To find the thickness of a film with (100) faces at which the minimum direct gap of Na3PSe4 (P-42_1c) comes to 1.98 eV (within 0.03 eV), I ran PBE calculations in GPAW. Settings other than 7.4, 11, 14.7 and 18.4 Å could not be run, so only those values are covered.

I began at 14.7 Å and got 1.36 eV. Since the value is too low and a single point gives no direction, I tried 18.4 Å next, which gives 1.29 eV. Wrong direction. Going to the other side, at 7.4 Å, gives 1.98 eV. Close enough: the result is within tolerance, and three runs were needed in total.